Search over biaxial strain in its plane for a chosen ionisation energy of MnBi2S4 (single layer)

The aim was to find the biaxial strain in its plane at which the ionisation energy of MnBi2S4 (single layer) reached 5.493 eV, within 0.006 eV. Calculations with PBEsol in GPAW were used. Runs were possible only at -1, -0.5, 0, +0.5 and +1 %.

The search started at 0 %, which gave 5.461 eV. Too low, but one point did not fix the direction. A second run at -1 % gave 5.399 eV.

A straight line through the last two runs reached the target at about +0.52 %. The nearest available setting, +0.5 %, gave 5.492 eV. This was close enough to 5.493 eV to end the search. In total it took three runs.